## The minimum optical phonon frequency of crystals of space group Pm compared with a target value

We look for a crystal with a minimum optical phonon frequency of 61.74 cm⁻¹, allowing 3.00 cm⁻¹, among 14 crystals of space group Pm. One candidate at a time is calculated with MACE-MPA-0 in MACE 0.3.16.

For each candidate, the bulk modulus is already known from previous calculations:

```
candidate    bulk modulus (GPa)
TiNiPd2Si4               131.81
PtRu3Si3Ge               192.09
WGeO5                    109.86
Nb3NiSi4                 195.64
NiAu2PtSi4                93.70
Ta4CoNi3Si4              246.97
Al4Ga4As5N3               72.58
Al4Sb2AsP                 65.90
Ga5InAs3P3                70.65
CoRu3Si2Ge2              182.09
InCu3Ag2Sn2               60.15
MgMnCd2S4                 53.78
Fe4CoNi4Pt               183.10
Zr3HfSi4                 149.15
```

For crystals of space group Pm, previous results suggest a simple guide: where the bulk modulus is higher, the minimum optical phonon frequency is mostly higher as well. The candidates are picked with this in mind.

1. The first candidate is CoRu3Si2Ge2, with a minimum optical phonon frequency of 106.26 cm⁻¹.
2. Since the result lies above the target, we turn to a crystal with a lower bulk modulus. This is Al4Sb2AsP, at 65.90 GPa, and it gives 64.30 cm⁻¹.

This crystal meets the target of 61.74 cm⁻¹, and the search stops after two runs.